## Finding a wanted transverse speed of sound among crystals of space group Imm2

Which of 9 crystals of space group Imm2 has a transverse speed of sound of 3.30 km/s, within 0.06 km/s? You calculate the transverse speed of sound for one candidate at a time with r2SCAN in VASP. For each candidate you already know the mean atomic mass, as listed here.

| candidate | mean atomic mass (u) |
|---|---|
| AlGa2As2P | 58 |
| AlB2Sb3 | 69 |
| CdHg4Te5 | 155 |
| In3AsP2 | 80 |
| Al2InSb3 | 89 |
| Ga3Sb2As | 88 |
| TaNbP2 | 84 |
| Ga3AsP2 | 58 |
| TaNbBi2 | 173 |

We pick candidates with a simple rule that holds for crystals of space group Imm2: a higher mean atomic mass usually comes with a lower transverse speed of sound.

The search begins with Ga3AsP2. The calculation yields a transverse speed of sound of 3.44 km/s. Since the value exceeds the target, AlB2Sb3 comes next, with a higher mean atomic mass of 69 u. It gives 3.34 km/s. That matches the target of 3.30 km/s, and the search ends after two runs.